At what strain along [001] under uniaxial stress does the effective electron mass of ZrO2 (P2_1/c) come to 1.372 mₑ, within 0.020 mₑ? This is settled by calculations with VASP 6.6.1 using PBEsol. Because runs can be performed only at -1, 0, +1 and +2 %, the discussion that follows is confined to these settings.

Starting at 0 %, one obtains 1.408 mₑ. This value is too high, and since a single run cannot show which direction to take, a second run is made at +2 %, giving 1.742 mₑ. Since the last step led away from the target, the calculation is placed on the other side at -1 % and returns 1.361 mₑ. The result is therefore close enough to the target, and the search concluded after three runs.